Among 15 crystals of space group Cmmm that contain nickel, we look for one whose mean nearest-neighbour distance is 2.4580 Å, to within 0.0090 Å. Each candidate is calculated separately with PBEsol, using Quantum ESPRESSO.

Below, the candidates are listed with their mean atomic mass, which we know beforehand.

| candidate | mean atomic mass (u) |
|---|---|
| LaAl2Ni | 63 |
| FeNi2Pt | 92 |
| NiCu | 61 |
| FeNi3 | 58 |
| Mn4Zn5Ni | 61 |
| Al6NiCu2Ru3 | 54 |
| YCo4Ni | 64 |
| Al4NiCuPt2 | 78 |
| Fe2Ni2O | 49 |
| Ni2PdPt | 105 |
| Al8Ni5Cu2Ir | 52 |
| MnFeNiPt | 91 |
| TaAlNi | 89 |
| LaNiPd4 | 104 |
| Al4Ni3Ag | 49 |

The choice is guided by what earlier results show for crystals of space group Cmmm that contain nickel. Within this group, a higher mean atomic mass mostly comes with a larger mean nearest-neighbour distance. We start the search with Ni2PdPt and obtain 2.5966 Å. That lies above the target, so we look for a lower mean atomic mass. The choice is TaAlNi, whose mean atomic mass is 89 u, and the result is 2.6709 Å. The result for TaAlNi moved away from the target, against the rule of thumb, so the mean atomic mass is not all that counts. We continue the search. We are above the target, and a crystal with a lower mean atomic mass comes next: LaAl2Ni, at 63 u. Its result is 2.6257 Å. This is too high, so we turn to a crystal with a lower mean atomic mass: Fe2Ni2O, whose mean atomic mass is 49 u. It gives 1.9641 Å. From a linear estimate based on the last two runs, the target should lie at a mean atomic mass near 59 u. The closest candidate left is FeNi3, with 58 u. Its result is 2.4568 Å. The result lies within the tolerance, which makes this the crystal sought. No further candidates need to be checked.